The question here is at which biaxial strain in the (0001) plane the minimum direct gap of Si3Ge (P3m1) reaches 1.034 eV, within 0.040 eV. We'll answer it with GLLB-SC calculations in GPAW. All structures had already been relaxed with PBEsol before these calculations. The runs are limited to -2.4, -1.2, 0, +1.2 and +2.4 %, with nothing in between.

We start at 0 % and get 1.143 eV. We're over the target. To see which way things go, we try +2.4 %, and that gives 0.746 eV. From a straight line through the last two runs, the target should be around +0.7 %. We run at +1.2 %, the nearest available setting, and get 0.947 eV. At this point there's nothing left to try: 0 % and +1.2 % are neighbours, 1.034 eV lies between their results, and both are outside the tolerance. The nearer one is +1.2 %, giving 0.947 eV. A linear estimate places the target at about +0.7 %.